### How to tune the minimum direct gap of TiSiC2 (P3m1) through the biaxial strain in the (0001) plane

At which biaxial strain in the (0001) plane does the minimum direct gap of TiSiC2 (P3m1) reach 0.92 eV? We allow a tolerance of 0.01 eV and find the answer with LDA calculations in CP2K. The atomic positions and cell shapes come from an earlier relaxation with PBEsol. Only the following settings are open to us for calculations: 0, +1, +2 and +3 %. Any answer must come from one of these.

We begin at 0 %. This first run gives 0.79 eV. With +2 %, the next run gives 0.88 eV. We chose this setting because the first run, made at one end of the range, gave a value that was too low, which leaves only the settings on one side.

A straight line through the last two runs reaches the target at about +2.9 %. The nearest setting available is +3 %, and it gives 0.92 eV. This is close enough to the target of 0.92 eV, so the search ends after three runs.